This section determines, by PBEsol calculations in Quantum ESPRESSO 7.5, the share of La replaced by Sc for which the lattice parameter a of La (fcc) is 4.7244 Å, within 0.0300 Å. The setting can take only the values 0, 25, 75 and 100 %, and no others are available for calculation.

The search begins at 100 %, where the result is 4.5486 Å.
The value from the first run was too low, and that run already used an extreme setting. So the search can only go one way. 75 % comes next and gives 4.7172 Å.
As this is within the tolerance of the target value, no further runs were made. The search required two runs.